Finding a crystal with a target shear modulus among crystals that contain gallium

The aim is to find, among 9 crystals that contain gallium, a crystal whose shear modulus is 53.06 GPa to within 1.00 GPa. The shear modulus was computed with PET-OMat-S in UPET, one candidate at a time.

The following table lists the mean nearest-neighbour distance of each candidate, taken from earlier calculations.

| candidate | structure | mean nearest-neighbour distance (Å) |
|---|---|---|
| Al2Ga2SbN3 | Pm | 2.02 |
| Y5GaN6 | P-6m2 | 2.28 |
| Al8GaInP10 | Pm | 2.39 |
| AlGaIn2Sb4 | R3m | 2.74 |
| Mn3Ga2Fe3 | C2/m | 2.52 |
| AlGaBiSb | P3m1 | 2.73 |
| Ga3In3SbAs4P | Pm | 2.54 |
| ThGa | Cmcm | 2.89 |
| Al4GaInAs6 | C222 | 2.50 |

In earlier results for crystals that contain gallium, the mean nearest-neighbour distance and the shear modulus mostly move in opposite directions, so that a larger mean nearest-neighbour distance goes with a lower shear modulus. We use this to pick candidates.

1. Starting with Ga3In3SbAs4P, we obtain a shear modulus of 28.85 GPa.
2. Too low a value calls for a smaller mean nearest-neighbour distance. The next candidate is Al2Ga2SbN3, at 2.02 Å, and it gives 52.56 GPa.

This crystal satisfies the target of 53.06 GPa, which ends the search.